# Going through crystals that contain gallium for one with the wanted elastic constant C12

Goal: find which of 9 crystals that contain gallium has an elastic constant C12 of 90 GPa, within 5 GPa. We calculate the elastic constant C12 one candidate at a time with SevenNet-0 in SevenNet.

Below is the formation energy per candidate, as found in earlier calculations.

```
candidate       structure  formation energy (eV/atom)
YGa4N5               R-3m                     -0.3341
Lu3ScAl2Ga2O12         R3                     -3.0239
Al3GaCd4As4S4         R3m                     -0.5729
Al2Ga5SbAs6           R3m                     -0.3392
AlGa3In2P6           P3m1                     -0.3675
GaIn4Sb3As2         I-4m2                     -0.1530
Y3GaN4               R-3m                     -1.2491
Li6GaIn5             P3m1                     -0.2743
GaAlSb2               R3m                     -0.1662
```

Earlier results for crystals that contain gallium show that those with a higher formation energy mostly have a lower elastic constant C12, which helps pick the next candidate.

We started with Li6GaIn5. Its elastic constant C12 comes out at 30 GPa.

Below target. Next is Y3GaN4, with a lower formation energy (-1.2491 eV/atom). Result: 141 GPa.

Going by a linear estimate, the target sits at a formation energy of about -0.8012 eV/atom. We ran Al3GaCd4As4S4 (-0.5729 eV/atom), the closest left, and got 36 GPa.

After three runs, the search ends without a suitable crystal. By the guiding rule and what we've computed, its formation energy should lie between -1.2491 eV/atom and -0.5729 eV/atom. No untried candidate does. The best we got was 141 GPa, for Y3GaN4.